Calculations with PET-OMAD-S in UPET are used to find the strain along [0001] under uniaxial stress that brings the volume per atom of TaNbVC2 (R3m) to 11.755 Å³, within 0.006 Å³. Calculations can be done at 0, +0.75, +1.5 and +2.25 % and at no other setting.

At 0 %, the first run gives 11.710 Å³.

It is known that stretching a crystal usually gives it more volume. With the current value too low, the search continues at +1.5 %, which yields 11.792 Å³.

The last two runs, joined by a straight line, point to about +0.82 %. At +0.75 %, the nearest setting available, the result is 11.755 Å³.

The result lies close enough to 11.755 Å³, so the search stops after three runs.